## Searching among point defects in crystals that contain phosphorus for a given maximum gap near the Fermi level

Our search covers 11 point defects in crystals that contain phosphorus. The target is a maximum gap near the Fermi level of 0.46 eV with a tolerance of 0.05 eV. Each step is one calculation with PBEsol in CP2K 2026.2. The distance to the site's neighbours of each candidate has been calculated before. These results are collected below.

```
candidate  crystal structure                      defect  mean distance to neighbours (Å)
CdGeP2                 I-42d  Te-doped, cell of 40 atoms                             2.76
AlP              zinc blende  Cl-doped, cell of 54 atoms                             2.64
AlInAsP                 Pmm2  Zn-doped, cell of 24 atoms                             2.40
Y2CdP2Br2                R3m                      25% Se                             2.84
AlIn2AsP2               P3m1  Te-doped, cell of 24 atoms                             2.84
InP              zinc blende  Lu-doped, cell of 32 atoms                             2.62
AlIn3P4                P-43m  Si-doped, cell of 32 atoms                             2.32
Al3Ga3PN5                 P1                     6.67% S                             2.34
Al2AsP                 P-4m2   S-doped, cell of 32 atoms                             2.45
CdHgPI                  Pmm2                      25% Al                             2.38
Al4Sb3P                   Cm                    8.33% Te                             2.76
```

We can make use of earlier results for point defects in crystals that contain phosphorus. In those, the distance to the site's neighbours and the maximum gap near the Fermi level mostly move in opposite directions, so a larger distance to the site's neighbours points to a smaller maximum gap near the Fermi level.

1. Our first calculation is for Y2CdP2Br2 with 25% Se. The maximum gap near the Fermi level is 0.22 eV.
2. Too low. To bring the value up, we move to a smaller distance to the site's neighbours. The next candidate is Te-doped CdGeP2 with 2.76 Å, and it gives 0.47 eV.

That value is near enough to the target, and we stop here with this crystal.